For HgTe (zinc blende), we look for the share of Te replaced by I that gives a lattice parameter a of 6.7499 Å within 0.0040 Å. The lattice parameter a is calculated with SevenNet-0, using SevenNet. The available settings are 0, 6.25, 12.5 and 25 %. Values between them cannot be run.

We start at 6.25 %. The result is 6.6888 Å.

Too low. A single run does not say which way to change the setting, so the next run is at 25 %. It gives 6.7495 Å. This result is within the tolerance, and the search ends after two runs.